Which of 9 films that contain germanium has an ionisation energy of 4.866 eV, within 0.070 eV? The ionisation energy is calculated for one candidate at a time, with optB86b-vdW in VASP. The calculations used structures relaxed beforehand with r2SCAN.

The table lists the candidates with their band gap. The values come from earlier calculations.

```
candidate          crystal structure             film  band gap (eV)
Si3GeSn2(100)                   Imm2  8.2 Å, H-capped           0.64
Ge2N2O(110)                   Cmc2_1           19.7 Å           2.20
CaGaGeH(11-20)                  P3m1            8.3 Å           0.63
SiGeSn(11-20)                   P3m1  4.2 Å, H-capped           1.85
Ge3Sn(11-20)                     R3m  8.3 Å, H-capped           0.71
Ge2SiN4(010)                  P2_1/m            6.0 Å           1.40
GeSn2Te2Se(11-20)               P3m1            8.5 Å           0.74
Si2GeSnC2(010)                    Cm            6.9 Å           0.23
Si3Ge(100)                    Pmn2_1  7.8 Å, H-capped           1.72
```

Earlier results for films that contain germanium suggest a rule. A larger band gap mostly comes with a higher ionisation energy. Candidates were chosen with this in mind.

1. First, SiGeSn(11-20) is tried. It gives an ionisation energy of 5.039 eV.
2. The result is above the target. So the next candidate has a smaller band gap: Si3Ge(100), at 1.72 eV. It gives 4.960 eV.
3. From the last two results, a linear estimate gives a band gap of about 1.57 eV. The next candidate is Ge2SiN4(010), with 1.40 eV. It gives 6.324 eV.
4. The result for Ge2SiN4(010) moved away from the target. This goes against the rule of thumb. The band gap is not all that counts. The search continues. To bring the value down, Si2GeSnC2(010) is calculated (band gap 0.23 eV, smaller): 4.884 eV.

This crystal is therefore the one sought.